KLiTe (P4/nmm): which pressure gives a c-axis lattice thermal conductivity at 300 K of 2.0 W/(m K), to within 0.1 W/(m K)? Calculations with PET-OMat-S in UPET 0.3.1 should answer this. The available settings are 0, 1, 2 and 4 GPa. No runs are possible between or beyond them.

At 0 GPa the result is 1.2 W/(m K). A value below the target at the end of the range leaves only one direction open. The run with 2 GPa comes next and gives 2.0 W/(m K). That meets the target of 2.0 W/(m K) within tolerance. No further runs needed.